Dependence of the band gap of Al2AsP (P-4m2) on the shear strain between [100] and [001]

For Al2AsP (P-4m2), the shear strain between [100] and [001] is varied until the calculated band gap equals 1.076 eV within 0.010 eV. All runs use PBE in GPAW. Calculations are available only at the settings 0, +1.5, +3 and +4.5 %.

A first calculation at 0 % gives a value of 1.276 eV.

First run: extreme setting, value too high. Only the settings on one side remain, so +1.5 % comes next. Result: 1.231 eV.

Since the previous step was in the right direction but too short, the search goes further, to +3 %, where the result is 1.159 eV.

A straight line through the last two runs reaches the target at about +4.7 %. The nearest available setting is +4.5 %, which gives 1.076 eV.

That result is within the tolerance, and the search is complete after four runs.